I searched 10 crystals that contain antimony for a volume per atom of 32.35 Å³, with a tolerance of 0.60 Å³, calculating one candidate at a time with LDA in SIESTA. I started from the mean atomic mass, which is known for all candidates:

| candidate | mean atomic mass (u) |
|---|---|
| Mn2FeSb (F-43m) | 72 |
| VFeSb (half-Heusler) | 76 |
| InBi2SbS6 (R3m) | 85 |
| AlIn2Sb3 (C222) | 104 |
| Zr2CuSb3 (P-4m2) | 102 |
| GaInSb2Te2Se4 (Cm) | 100 |
| In4SbAsN2 (Pmm2) | 85 |
| KCdSb (P4/nmm) | 91 |
| BSb2AsP2 (Cm) | 65 |
| Ga3Sb2P (Imm2) | 81 |

In earlier results for crystals that contain antimony, the ones with a higher mean atomic mass mostly had a larger volume per atom, which is what I used here.

For GaInSb2Te2Se4, my first candidate, the volume per atom is 25.82 Å³.

That is too low. The next candidate has a higher mean atomic mass. It is AlIn2Sb3, at 104 u, and it gives 31.95 Å³.

So this crystal is the answer, after two runs.